We calculate the elastic constant C12 of 14 crystals of space group P3m1 that contain mercury one by one with PET-OMat-S in UPET 0.3.1 until one reaches 9 GPa within 1 GPa.

The following table shows the mean nearest-neighbour distance of each candidate, taken from earlier calculations.

```
candidate    mean nearest-neighbour distance (Å)
ZnHgPbSe3                                 2.6602
Be2CdHgTe4                                2.5616
Cd3HgSeS3                                 2.5896
HgCdSe2                                   2.6980
K3NaHg8                                   3.3304
BeHgS2                                    2.2142
MgHg5S6                                   2.5643
Hg8Se3S5                                  2.6170
Cd5HgSe4S2                                2.6368
Cd2Hg2SeS3                                2.5947
Hg3Te2S                                   2.7380
ZnCdHgSe3                                 2.5927
MgZnHgTe3                                 2.7581
Mg3Hg3Te5Se                               2.8018
```

For crystals of space group P3m1 that contain mercury, earlier results link a larger mean nearest-neighbour distance to a mostly lower elastic constant C12, and the search relies on this link.

1. The search starts at MgZnHgTe3, whose elastic constant C12 is 27 GPa.
2. This is too high, so we turn to a crystal with a larger mean nearest-neighbour distance: K3NaHg8, with 3.3304 Å, which gives 9 GPa.

The calculation for K3NaHg8 gives 9 GPa, which meets the target. The search takes two runs.